Finding the biaxial strain in the (100) plane that gives Ta4Co7Cu (C2/m) a chosen volume per atom

We want the biaxial strain in the (100) plane that brings the volume per atom of Ta4Co7Cu (C2/m) to 12.38 Å³, to within 0.02 Å³. Calculations with PBEsol in VASP 6.6.1 are used to find it. The available settings are -1, -0.5, 0, +0.5 and +1 %. Calculations at any other setting cannot be requested.

Our first setting is 0 %. The result is 12.31 Å³. The current value is too low. Since stretching a crystal usually gives it more volume, the next setting has to lie on the side that corrects this, which is +1 %. It gives 12.47 Å³. Fitting a straight line to the last two runs places the target at about +0.44 %. We take +0.5 %, the nearest available setting, which yields 12.39 Å³. The result is within the tolerance, which ends the search.